**Which of the crystals of four elements has the wanted band gap**

The task is to find, among 10 crystals of four elements, one with a band gap of 1.55 eV, to within 0.10 eV. Each candidate is calculated separately with mBJ in VASP. All structures were first relaxed with PBE. Only then were the listed properties calculated, with a different method.

The table below lists each candidate with its mean atomic mass, which is known in advance.

| candidate | structure | mean atomic mass (u) |
|---|---|---|
| Zr2HfGeO8 | Pmm2 | 46.8 |
| SiGeSn2O8 | P-1 | 38.8 |
| Li2TaNbO6 | P4/m | 38.4 |
| Zr2HfSiO8 | I-4 | 43.1 |
| SiSnN2O | Cc | 38.2 |
| Al2GaIn2Sb5 | Cm | 96.2 |
| Hf2TiSi3C6 | Cm | 46.8 |
| YScIn2N4 | P-1 | 52.4 |
| Sr2WMoO8 | I-4 | 48.6 |
| ZrSnSe2S2 | C2 | 72.0 |

Within crystals of four elements, the band gap has mostly been smaller where the mean atomic mass is higher, according to earlier results. This rule, limited to crystals of four elements, steers the choice of candidates.

We begin with Zr2HfGeO8. Its band gap comes out as 2.24 eV. Since the result lies above the target, we turn to a crystal with a higher mean atomic mass. This is YScIn2N4, at 52.4 u, and it gives 1.87 eV. The value is too high. A higher mean atomic mass should help, so ZrSnSe2S2 (72.0 u) is next. Its result is 1.50 eV. This crystal meets the target of 1.55 eV, and the search stops after three runs.